Here the candidates are 13 crystals of space group P-4m2, and the target is an effective electron mass of 0.496 mₑ within 0.020 mₑ. We compute it with PBE in VASP 6.6.1 for one crystal at a time. Before starting, it helps to collect what earlier calculations tell us about the band gap of each candidate:

```
candidate    band gap (eV)
RbScCdN2               0.4
Zr2HfSiO8              1.6
Al2Ga4As3P3            1.2
HfGe2SnO8              0.8
Ga4AsP3                1.2
Na2LiInP2              0.4
Cs2Pb2I3Cl3            1.9
MgSnN2                 0.8
Cd4Te3S                0.5
MgMnSe2                2.0
Zr2HfGeO8              1.0
Si3GeO8                4.6
Zr2HfSnO8              2.4
```

For crystals of space group P-4m2, earlier results suggest a simple rule: a larger band gap usually means a larger effective electron mass. We let this rule steer the search. The first candidate is MgSnN2, and its effective electron mass comes out as 0.108 mₑ. As the value falls short of the target, the next candidate is chosen with a larger band gap. This is Cs2Pb2I3Cl3 (1.9 eV), which yields 0.502 mₑ. We have found the crystal we were looking for, after two runs.